## Finding the pressure that gives HfWO5 (I4mm) a chosen volume per atom

The aim here is a volume per atom of 18.834 Å³ for HfWO5 (I4mm), to within 0.040 Å³, by adjusting the pressure. Each trial is a calculation with PBE in SIESTA 5.4.2. Only the following settings can be computed: 0, 1.5, 3, 4.5 and 6 GPa.

The search opens at 0 GPa, with a result of 19.475 Å³. It is known that pressure lowers the volume per atom. Because the result obtained so far is too high, the next run uses 3 GPa, and it yields 19.035 Å³. A linear estimate from the last two runs puts the target near 4.4 GPa. The nearest setting we can use is 4.5 GPa, and it yields 18.820 Å³. The target of 18.834 Å³ has now been reached closely enough, and the search finishes after three runs.